We looked for a crystal among 13 crystals that contain molybdenum whose density of states near the Fermi level is 0.557 states/eV per atom, with a tolerance of 0.030 states/eV per atom. Each candidate was calculated in turn with PBEsol in Quantum ESPRESSO. We did not relax the structures in this step. They had already been relaxed with LDA.

Here is the mean atomic mass of each candidate, which is known before the search starts.

| candidate | structure | mean atomic mass (u) |
|---|---|---|
| Mn3PtIrMo3 | Pm | 105 |
| Ti3MoN2 | Imm2 | 45 |
| CoMo2 | fluorite | 84 |
| TiMoN2 | P6_3/mmc | 43 |
| Hf2Mo2C3N | R3m | 75 |
| Nb2PtIrMo4 | Pm | 120 |
| MoC | zinc blende | 54 |
| ZrMoN2 | P-3m1 | 54 |
| Mn3AuIrMo3 | Pm | 105 |
| WMoN2 | Pmm2 | 77 |
| Hf3MoN2 | Imm2 | 110 |
| Zr3MoN2 | Imm2 | 66 |
| TiMoCN | P4/mmm | 42 |

To pick candidates, we used a trend from earlier results for crystals that contain molybdenum. There, a higher mean atomic mass mostly comes with a higher density of states near the Fermi level.

1. The first candidate is Mn3PtIrMo3, and its density of states near the Fermi level comes out as 1.167 states/eV per atom.
2. This is higher than we want, so we went to MoC, whose mean atomic mass of 54 u is lower. We get 0.586 states/eV per atom.

Since this is within the tolerance of the target, we can stop here.